Find which of 14 sheets that contain sulfur has an interlayer binding energy within 0.009 J/m² of 0.310 J/m². Each candidate is calculated in turn, using r2SCAN+D3(BJ) in VASP 6.6.1. From earlier calculations, the layer spacings of the candidates are as follows.

\begin{tabular}{lrr}
\hline
candidate & form & layer spacing (Å) \\
\hline
Bi2Te2S & turned 180°, Te over Te & 11.08 \\
SnS2 & parallel, S over a deeper S & 5.98 \\
MoTeS & parallel, Te over Mo & 6.67 \\
GaInSeS & parallel, Se over In & 8.13 \\
WTeS & parallel, S over Te & 7.23 \\
HfSeS & turned 180°, Se over Hf & 6.14 \\
BiSbTe2S & parallel, Te over Sb & 10.26 \\
SnSeS & parallel, Se over Sn & 6.20 \\
GaInS2 & turned 180°, S over a hollow & 7.97 \\
TaS2 & parallel, S over Ta & 6.06 \\
Bi2S3 & turned 180°, S over Bi & 9.42 \\
SnTeS & parallel, Te over Te & 6.35 \\
GaS & parallel, S over Ga & 7.78 \\
In2SeS & parallel, S over Se & 9.05 \\
\hline
\end{tabular}

We are guided by earlier results for sheets that contain sulfur: where the layer spacing is larger, the interlayer binding energy is mostly lower.

The calculation for TaS2, taken first, gives 0.413 J/m². Since the value exceeds the target, we choose a larger layer spacing: GaInSeS (8.13 Å), which gives 0.254 J/m². A straight line through the last two results puts the target at a layer spacing of about 7.40 Å. Of those left, WTeS is nearest (7.23 Å) and gives 0.308 J/m². This crystal therefore meets the requirement, which ends the search.